The question is which biaxial strain in the (100) plane brings the band gap of HgCl2 (Pnma) to 2.78 eV within 0.01 eV. I calculate this with LDA in GPAW 26.7.0. The geometries used here had been relaxed with HSE06+D3 in advance. Only the settings 0, +1.5, +3 and +4.5 % can be calculated here.

My first run is at 0 % and yields 2.72 eV.
The first run uses the setting at one end of the range and gives a value that is too low. Only settings on one side remain, so +1.5 % comes next. It gives 2.78 eV.
That is close enough to the target of 2.78 eV, and the search ends here.